### Finding a crystal with a given effective hole mass among crystals of three elements

The task is to find, among 10 crystals of three elements, a crystal whose effective hole mass is 0.16 mₑ within 0.03 mₑ. We use r2SCAN+D4 in VASP and calculate one candidate after the other. The atomic positions and cell shapes were relaxed with PBEsol first.

From earlier calculations we already know the minimum direct gap of every candidate. Here they are:

| candidate | structure | minimum direct gap (eV) |
|---|---|---|
| La2MgO4 | I4/mmm | 3.04 |
| Li5BrCl4 | R-3m | 6.20 |
| LiCu3O2 | R-3m | 1.49 |
| CsAuBr3 | I4/mmm | 0.45 |
| CsAuCl3 | I4/mmm | 0.66 |
| CsAuI3 | I4/mmm | 0.54 |
| CsInO2 | P6_3/mmc | 2.74 |
| AlB4N5 | R3m | 4.48 |
| Al2In3P5 | I-4m2 | 1.67 |
| Al5GaN6 | P3m1 | 4.02 |

Earlier results for crystals of three elements show that those with a larger minimum direct gap mostly have a larger effective hole mass. We use this to guide the choice.

For LiCu3O2, our first candidate, the calculation gives 0.55 mₑ. We need a lower result, which points to a smaller minimum direct gap. CsAuBr3, with 0.45 eV, gives 0.14 mₑ. This lies within the tolerance of the target, so we have found our crystal.